### Choosing the biaxial strain in the (010) plane for a desired volume per atom in BaSrTi2O6 (Imm2)

The aim of this search is to find the biaxial strain in the (010) plane at which the volume per atom of BaSrTi2O6 (Imm2) reaches 13.334 Å³, within 0.030 Å³. The question is answered with MACE-MPA-0 calculations in MACE 0.3.16. The calculations are possible at the settings 0, +1.2, +2.4 and +3.6 % and at no others.

The initial run is made at 0 % and gives 12.913 Å³. Stretching a crystal usually gives it more volume, as is known from physics. With the current value too low, this fixes the side on which the next setting lies, and +2.4 % was therefore run. Its result was 13.320 Å³. The result of 13.320 Å³ at +2.4 % is within the tolerance, and +2.4 % is taken as the answer. In all, two runs were needed.